Finding the biaxial strain in the (0001) plane that gives CrMoS4 (P-6m2) a chosen volume per atom

The biaxial strain in the (0001) plane is adjusted until the volume per atom of CrMoS4 (P-6m2) lies within 0.05 Å³ of 17.08 Å³. Each run uses PBE+D3(BJ) as implemented in the unnamed code. Runs could be carried out at -1.2, 0, +1.2 and +2.4 % and at no other setting.

The search begins at 0 %, which gives 16.47 Å³. The value obtained so far was too low. It is known that stretching a crystal usually gives it more volume. The next run therefore used +2.4 %, on the side this points to. It gave 17.11 Å³.

With this result, the target of 17.08 Å³ is met within the tolerance. The search is complete. The setting for exactly 17.08 Å³, interpolated between the runs, is about +2.29 %.